Among 10 crystals that contain thallium, one with a density of 7.7 g/cm³, within 0.2 g/cm³, is sought. The density is calculated for one candidate after another with rev-vdW-DF2 in CP2K 2026.2. The mean atomic mass of each candidate is already known and is listed below.

| candidate | structure | mean atomic mass (u) |
|---|---|---|
| Tl2SeS | Ima2 | 129.95 |
| Rb2AlTlCl6 | P4/mmm | 61.50 |
| CsRbYTlCl6 | F-43m | 72.44 |
| Na2TlWF6 | Fm-3m | 54.82 |
| Lu2TlAg | Heusler | 165.55 |
| Y3TlC | Pm-3m | 96.62 |
| CsRbTlBiCl6 | F-43m | 84.44 |
| TlBiS2 | R-3m | 119.37 |
| Rb2LuTlCl6 | P4/mmm | 76.30 |
| Cs2ScTlCl6 | P4/mmm | 72.79 |

Among crystals that contain thallium, a higher density is mostly seen where the mean atomic mass is higher, according to earlier results. This guides the selection.

A density of 3.3 g/cm³ is obtained for the first candidate, CsRbYTlCl6. This is too low, so a crystal with a higher mean atomic mass is taken next: Tl2SeS, with 129.95 u. It gives 7.7 g/cm³. The target value of 7.7 g/cm³ is reached with this crystal, after two runs in total.